Problem: which of the 13 crystals that contain scandium has a band gap of 3.09 eV, to within 0.10 eV? The band gap is calculated with PBEsol in SIESTA 5.4.2, one candidate at a time. Each candidate's mean atomic mass is already available and is listed here.

| candidate | mean atomic mass (u) |
|---|---|
| RbScFeN2 (P-4m2) | 42.86 |
| ScAlIn2O6 (R3) | 39.76 |
| Sc3InO6 (Cm) | 34.57 |
| YSc2InN4 (P4/mmm) | 43.71 |
| MgSc4CdO8 (F-43m) | 31.75 |
| ScAl4Ga2InP8 (Pm) | 40.93 |
| ScAl2In3N6 (Cm) | 43.95 |
| ScAl2GaN4 (I-4) | 28.08 |
| ScAlCdCu (F-43m) | 61.97 |
| Sc3GaO6 (Cm) | 30.06 |
| ScGa3N4 (Cm) | 38.77 |
| ScAl2 (cubic Laves) | 32.97 |
| YScNb2O8 (P2) | 37.31 |

For crystals that contain scandium, earlier results show the band gap is mostly smaller where the mean atomic mass is higher. That points the way. Starting with YSc2InN4, the calculated band gap is 0.19 eV. Below target, so the next candidate has a lower mean atomic mass. This is ScAl2GaN4, at 28.08 u, giving 3.05 eV. This crystal therefore meets the requirement, which ends the search.